Using the unnamed code with r2SCAN, we change the biaxial strain in the (001) plane for Nd2CuO4 (I4/mmm) until its mean nearest-neighbour distance lies within 0.0020 Å of 2.1878 Å. Only -1.5, -0.75, 0, +0.75 and +1.5 % are available as settings for the runs.

A first calculation at 0 % yields 2.1650 Å. So far the result is too low, and stretching a crystal usually moves its atoms apart. The search therefore moves to +1.5 % and obtains 2.1866 Å. That meets the target 2.1878 Å within the tolerance. Search complete after two runs.